Search over pressure for a chosen melting point of Pt3Sn (Cu3Au type)

At which pressure does the melting point of Pt3Sn (Cu3Au type) come to 1303.6 K, within 20.0 K? Calculations with r2SCAN in VASP answer this. A machine-learned potential gave a first melting point, which was then corrected to r2SCAN. At present, the runs are limited to 0, 2, 4 and 6 GPa.

First, at 4 GPa: 1487.4 K. The value is above the target. With only one run, the direction is not yet known, so 6 GPa is tried next and gives 1594.1 K. A linear estimate from the previous two runs gives about 0.6 GPa. Next comes 0 GPa, the nearest available setting, with 1254.0 K. Between 0 GPa and 4 GPa the value passes the target. A run at 2 GPa, in that range, gives 1363.2 K. Between 0 GPa and 2 GPa, two neighbouring settings, the results bracket 1303.6 K, but neither is within the tolerance. 0 GPa is the nearer of the pair and gives 1254.0 K. Drawing a straight line between the two results suggests that the target would be reached at about 0.9 GPa.